The change in volume per atom of Na (bcc) as a function of pressure

We look for the pressure that brings the change in volume per atom of Na (bcc) to -35.644 %, to within 1.000 %, calculating with revTPSS in VASP. The settings available for the runs were 2, 4, 6 and 8 GPa, and no others.

Our first run is at 6 GPa, and it comes out at -30.824 %. That is too high, and one run does not tell us which way to go, so a second run follows at 2 GPa. It gives -13.517 %.

Going by a straight line through the last two runs, the target lies at about 7.1 GPa. So the next run is at 8 GPa, the nearest possible setting, which gives -35.243 %. That is close enough to the target of -35.644 %, and the search stops after three runs.